**Finding the pressure that gives ReB2 (P6_3/mmc) a target lattice parameter a**

The goal is the pressure that brings the lattice parameter a of ReB2 (P6_3/mmc) to 2.868 Å, within 0.002 Å. We calculate with PBEsol in the unnamed plane-wave code. A run is possible at 0, 4, 8, 12 and 16 GPa, and at no setting in between or beyond.

The search begins at 0 GPa, which gives 2.892 Å. Because the value is too high and pressure usually shortens the lattice parameters, the search chooses 8 GPa next. That run returns 2.868 Å. The target, 2.868 Å, is reached within the tolerance, and the search stops.